# Step by step: choosing the share of Bi replaced by Sb for a wanted density in PdPt3Bi8 (R-3)

In this example, the question is at which share of Bi replaced by Sb the density of PdPt3Bi8 (R-3) reaches 12.0 g/cm³, within 0.1 g/cm³. To answer it, we run calculations with PBE in SIESTA. In this tutorial, the only settings we can run are 0, 12.5, 62.5, 87.5 and 100 %.

The first calculation, at 100 %, gives 9.7 g/cm³.

Because we started at an extreme setting and the result was too low, there is only one direction left to go. Next comes 87.5 %, which gives 10.0 g/cm³.

Next, we draw a straight line through the last two points. It meets the target near 4 %, so we run at 0 %, the closest setting, and get 12.2 g/cm³.

Using a straight line through the two latest results, the estimate is about 8 %. The closest setting we can use is 12.5 %, and it yields 11.9 g/cm³.

Here the result matches the target of 12.0 g/cm³ within the tolerance, and the search ends.